We want the volume per atom of GaIn3Sb2As2 (Pmm2) to come to 26.09 Å³, give or take 0.20 Å³, by changing the share of In replaced by Al. Each run is a calculation with PBE+D3(BJ) in SIESTA 5.4.2. Only the following settings are available for runs: 0, 33.3, 66.7 and 100 %.

We begin at 0 % and obtain 30.68 Å³. The result at the extreme setting exceeds the target, which leaves settings on a single side. Of these, 66.7 % is the next to run, and it returns 27.56 Å³. A straight line through the last two runs reaches the target at about 98 %. The nearest available setting is 100 %, which gives 26.21 Å³. This result is close enough to the target of 26.09 Å³, and we stop here after three runs.